Aim: find the pressure at which Na3CuI4 (R-3m) has a change in volume per atom of −8.0 %, within 0.3 %, using PBE in the unnamed plane-wave code. Settings are limited to 0.5, 1, 1.5 and 2 GPa.

The search starts at 1.5 GPa, which gives −6.3 %. This is above the target. With a single run the direction is unclear, so 1 GPa is tried next: −4.4 %.

Drawing a straight line through the last two results puts the target near 1.95 GPa. The closest available setting is 2 GPa, which gives −7.9 %. The result is within tolerance, which ends the search after three runs.